**Adjusting biaxial strain in the (001) plane to bring Y3ScIn2N6 (Pmmm) to a target density**

Aim of these runs: find the biaxial strain in the (001) plane at which the density of Y3ScIn2N6 (Pmmm) comes to 6.23 g/cm³ within 0.01 g/cm³. Method: PBEsol, program: Quantum ESPRESSO. My calculations are restricted to 0, +1, +2 and +3 %, so the answer has to come from those runs.

First run at +2 %: 6.33 g/cm³.

Stretching a crystal usually lowers its density. With the current value too high, that points me to +3 %, and the run there gives 6.23 g/cm³.

Close enough to 6.23 g/cm³. I stop the search after two runs.